Among 13 crystals of two elements, a bulk modulus of 74 GPa (tolerance 8 GPa) is sought. Each candidate is calculated in turn with LDA using VASP 6.6.1. Earlier calculations give the volume per atom of each candidate:

| candidate | structure | volume per atom (Å³) |
|---|---|---|
| AlRh | CsCl type | 12.88 |
| HgTe | rock salt | 26.47 |
| MoSn2 | P6_222 | 18.77 |
| TiGe | rock salt | 16.36 |
| GaAs | Pa-3 | 20.26 |
| ScP | rock salt | 17.66 |
| BN | zinc blende | 5.76 |
| LiCl | rock salt | 15.38 |
| Li3Cd | Fm-3m | 16.54 |
| CaLi2 | cubic Laves | 25.58 |
| Be5Pt | F-43m | 8.54 |
| CdO | rock salt | 12.62 |
| Ag2Se | Cmcm | 20.77 |

Trend from earlier results, limited to crystals of two elements: larger volume per atom, mostly lower bulk modulus. Candidates are picked accordingly. For CdO, the first candidate, the bulk modulus comes out as 163 GPa. To bring the value down, ScP is taken next, with a larger volume per atom of 17.66 Å³. It gives 111 GPa. Linear estimate: volume per atom about 21.25 Å³. Nearest remaining candidate: Ag2Se, at 20.77 Å³. Result: 36 GPa. The straight line through the last two results reaches the target at a volume per atom of about 19.19 Å³, and MoSn2 (18.77 Å³) is closest among those left. It gives 147 GPa. A linear estimate from the last two results gives a volume per atom of about 20.09 Å³. The closest remaining candidate is GaAs (20.26 Å³), which yields 72 GPa. It matches the target of 74 GPa. Search complete after five runs.